Here the task is to find, among 9 crystals with the antifluorite structure, a crystal with a density of 3.0 g/cm³, within 0.2 g/cm³. The density is calculated in GPAW 26.7.0 with MS2, candidate by candidate.

The candidates and their known mean atomic masses are as follows.

| candidate | mean atomic mass (u) |
|---|---|
| Al2Cu | 39.2 |
| Ga2Au | 112.1 |
| Al2Pt | 83.0 |
| Li2S | 15.3 |
| Li2O | 10.0 |
| Ag2S | 82.6 |
| Li2Se | 31.0 |
| Ca2C | 30.7 |
| Rb2S | 67.7 |

Previous results for crystals with the antifluorite structure show mean atomic mass and density rising mostly together, those with a higher mean atomic mass having a higher density. This guides the selection.

For Li2S, the first candidate, the calculated density is 1.7 g/cm³.

Too low a result calls for a higher mean atomic mass. The choice falls on Ca2C, whose mean atomic mass is 30.7 u, and it gives 2.5 g/cm³.

The last two results, joined by a straight line, point to a mean atomic mass of about 40.3 u. The next candidate is Al2Cu, whose mean atomic mass of 39.2 u comes closest, and it gives 4.1 g/cm³.

A straight line through the last two results suggests a mean atomic mass near 33.4 u. Li2Se, at 31.0 u, is the nearest remaining candidate and yields 2.9 g/cm³.

With this result the search is complete after four runs, and this crystal is the one sought.